From 11 crystals that contain molybdenum, find one with a density of 6.49 g/cm³, to within 0.30 g/cm³. Candidates are calculated singly with SCAN in VASP. Known in advance is the mean atomic mass of every candidate:

```
candidate          mean atomic mass (u)
MoSe2 (rutile)                    84.63
TiMo (CsCl type)                  71.91
MoSi2 (I4/mmm)                    50.71
NbWMo (P3m1)                     124.23
Al2W3Mo3 (R32)                   111.67
Ba2CaMoO6 (Fm-3m)                 50.67
CaMoO4 (I4_1/a)                   33.34
Ta2Mo3 (C2/m)                    129.95
TaMoN2 (P-6m2)                    76.23
Nb3Al2Mo3 (R32)                   77.57
Ni3Mo (Pmmn)                      68.01
```

For crystals that contain molybdenum, earlier results suggest that a higher mean atomic mass mostly comes with a higher density. The candidates are picked with this in mind.

Starting with NbWMo, the result is 12.69 g/cm³. To bring the value down, Ni3Mo is taken next, since its mean atomic mass is lower (68.01 u). The result is 9.90 g/cm³. Too high. Next is CaMoO4, chosen for its lower mean atomic mass of 33.34 u, and it gives 4.31 g/cm³. From the last two results, a linear estimate points to a mean atomic mass of about 46.86 u. Of the remaining crystals, Ba2CaMoO6, at 50.67 u, is nearest. It gives 5.67 g/cm³. Next comes MoSi2, whose mean atomic mass of 50.71 u is nearest to 61.12 u, where a straight line through the last two results reaches the target. It gives 6.33 g/cm³. Here the crystal meets the target of 6.49 g/cm³, and no further candidates need checking.